For W2MoO9 (Cmmm), the biaxial strain in the (001) plane is varied until the minimum direct gap comes to 2.37 eV within 0.01 eV. Runs use GPAW with HSE06@PBE. All calculations use structures relaxed earlier with PBE. The available settings are 0, +0.75, +1.5 and +2.25 %. Runs at other settings are not possible.

Starting at 0 %, the result is 2.55 eV. The first run used an end of the available range and gave a value above the target. Only settings on one side remain, so +1.5 % is run next. It gives 2.44 eV.

From a straight line through the last two results, the target lies near +2.45 %. At +2.25 %, the closest available setting, the result is 2.37 eV. This meets the target 2.37 eV within the tolerance. The search ends here, after three runs.